### Which of the crystals that contain zinc has the wanted band gap?

We look for a band gap of 4.07 eV, to within 0.08 eV, among 16 crystals that contain zinc, calculating the candidates one by one with DD-RSH-CAM in the unnamed plane-wave code. The geometries were not relaxed in this step, but earlier with r2SCAN.

The mean atomic mass needs no new calculation. The values for all candidates are these:

```
candidate	mean atomic mass (u)
ZnBeSe2 (R3m)	58.08
ZnGeP2 (I-42d)	49.99
ZnTe (zinc blende)	96.49
SrZn2O3 (Immm)	44.40
ZnBeTe2 (R3m)	82.40
ZrZnN2 (P3m1)	46.15
Zn3BeSeS3 (R3m)	47.54
ZnAlNO (Pmc2_1)	30.59
Zn2GaAgS4 (I-42m)	54.57
HfZnO3 (R-3)	58.37
ZnS (P6_3mc)	48.72
Zn3Be3TeSe5 (Cm)	62.14
MgZn3SeS3 (R3m)	49.45
ZnBeTeSe (P1)	70.24
Zn3Be3Te4Se2 (P1)	74.29
ZnCd2C3N6 (C2/m)	34.19
```

Previous results for crystals that contain zinc point to a simple trend, in which those with a higher mean atomic mass mostly have a smaller band gap. The choice of candidates follows this trend.

1. Starting with ZnBeTe2, we get 2.84 eV.
2. Too low, so we move to a lower mean atomic mass and try ZnBeTeSe (70.24 u). Its result is 2.91 eV.
3. The value is too low. Zn2GaAgS4 has a lower mean atomic mass, namely 54.57 u, so it comes next, giving 3.28 eV.
4. Since this falls short, the next candidate should have a lower mean atomic mass. We take SrZn2O3, with 44.40 u, and get 4.51 eV.
5. Drawing a straight line through the last two points, we expect the target at a mean atomic mass of roughly 48.04 u. Zn3BeSeS3, with 47.54 u, is nearest among those left. Its result is 4.07 eV.

The value agrees with the target within the tolerance, and the search is complete after five runs.